### Searching among crystals that contain sulfur for a set value of mean nearest-neighbour distance

We look for a crystal among 14 crystals that contain sulfur whose mean nearest-neighbour distance is 2.41 Å, to within 0.01 Å. Each candidate is calculated in turn, using PBEsol in VASP.

Below, the candidates are listed with their known mean atomic mass.

| candidate | structure | mean atomic mass (u) |
|---|---|---|
| Cd3Hg3TeSe2S3 | P31m | 110.06 |
| MgCd3Se2S2 | P3m1 | 72.95 |
| ZnCu2PbS4 | Pmn2_1 | 65.99 |
| CaLa3As3S | P-6m2 | 89.20 |
| P3Se2S | P-3m1 | 47.15 |
| Mg3Zn2Cd5Se4S6 | P1 | 63.70 |
| GeSnPb2Se2S2 | Pm | 103.48 |
| Zr4BS2N | P-3m1 | 56.73 |
| Hg5TeSe2S2 | I-4m2 | 135.26 |
| TaNbS2F4 | P4/mmm | 51.75 |
| SnPbSO2 | I4mm | 77.99 |
| Ga4Si2SeS | I-4 | 55.76 |
| Hg4SeS3 | P3m1 | 122.19 |
| Sb2PS2 | C2/m | 67.72 |

Within crystals that contain sulfur, the mean atomic masses and mean nearest-neighbour distances from earlier results mostly rise together. A higher mean atomic mass thus points to a larger mean nearest-neighbour distance. This guides which candidate is tried next.

We start with MgCd3Se2S2. The calculation gives 2.53 Å.

This is too high. A crystal with a lower mean atomic mass is next: Ga4Si2SeS, with 55.76 u. It gives 2.40 Å.

This is the crystal that was looked for. No further candidates need to be checked.